The question is which of 11 crystals that contain arsenic has a Young's modulus of 92.3 GPa, within 2.0 GPa. I calculate the Young's modulus with PET-OMat-S in UPET, one candidate at a time. Earlier calculations give the volume per atom for each candidate, listed below.

| candidate | structure | volume per atom (Å³) |
|---|---|---|
| BaSrIn4As4 | P-3m1 | 30.3 |
| Al3In3Sb4AsP | Cm | 30.3 |
| AlGa2As3 | Cm | 23.7 |
| GaIn2SbAs2 | Cm | 29.7 |
| Mn2Cu2AsP | P4mm | 13.1 |
| Ga2In4Sb3As3 | P-4m2 | 30.9 |
| Ca3Ag3AsP2 | P-62c | 20.8 |
| Al5As3P2 | Cm | 22.4 |
| AlInSbAs | P3m1 | 29.7 |
| In5AsP4 | R3m | 27.1 |
| AlGa2SbAs2 | Cm | 25.7 |

I let earlier results for crystals that contain arsenic guide the choice. In those, the Young's modulus is mostly lower where the volume per atom is larger.

I start with Al3In3Sb4AsP, which gives 58.6 GPa.

Since the result lies below the target, I pick Al5As3P2, whose volume per atom is smaller at 22.4 Å³. It gives 105.6 GPa.

A straight line through the last two results puts the target at a volume per atom of about 24.6 Å³. Of the crystals left, AlGa2As3 comes nearest (23.7 Å³), and it gives 97.7 GPa.

The linear estimate from the last two results points to a volume per atom of about 24.6 Å³. AlGa2SbAs2 is nearest among those left, with 25.7 Å³, and comes out at 87.0 GPa.

After four runs, the search ends without a match. The results so far and the rule behind the search point to a crystal with a volume per atom between 23.7 Å³ and 25.7 Å³, but none of the untried candidates lies in that range. The closest value comes from AlGa2SbAs2, at 87.0 GPa.